## Looking through crystals of space group Fm-3m that contain oxygen for a given lattice parameter a

This section describes a search among 10 crystals of space group Fm-3m that contain oxygen for a lattice parameter a of 8.207 Å, allowing 0.010 Å. Candidates are calculated one at a time with MACE-MPA-0 in MACE 0.3.16.

Before the search begins, the mean atomic mass is known for all candidates. The values are listed below.

| candidate | mean atomic mass (u) |
|---|---|
| Ba2TaAlO6 | 58 |
| ZrTiSn2O6 | 47 |
| ZrTiGe2O6 | 38 |
| Ba2InOsO6 | 68 |
| RuPb2BiO6 | 82 |
| Ba2MgMoO6 | 49 |
| Sr2NiWO6 | 51 |
| ZrTiPb2O6 | 65 |
| La2TiCuO6 | 49 |
| Ba2ZnOsO6 | 63 |

We know from earlier results that, within crystals of space group Fm-3m that contain oxygen, a higher mean atomic mass usually comes with a larger lattice parameter a, and we let this guide the choice.

1. The search opens with ZrTiSn2O6, which gives 8.124 Å.
2. We are below the target, so a crystal with a higher mean atomic mass comes next. For Ba2MgMoO6, with 49 u, the value is 8.202 Å.

Since the result falls within the tolerance, the search ends with this crystal.